Finding the share of Mo replaced by W that gives HfTa2Mo3C6 (Pm) a desired lattice parameter c

At which share of Mo replaced by W does the lattice parameter c of HfTa2Mo3C6 (Pm) come to 7.665 Å, within 0.002 Å? We settle this by calculations with PBEsol in GPAW. Calculations are available only at the following settings: 0, 33.3, 66.7 and 100 %.

A first calculation at 66.7 % yields 7.662 Å. That falls short of the target. To learn which direction helps, we make a second run at 0 %, which gives 7.648 Å. The result moved the wrong way, so the next run lies on the other side, at 100 %, and gives 7.670 Å. Neither 66.7 % nor 100 % gives a result within the tolerance, although the target of 7.665 Å lies between their results. Since they are neighbouring settings, there is nothing left to try. We report 66.7 % as the closest, with 7.662 Å, and note that a straight line between the two results reaches the target near 79 %.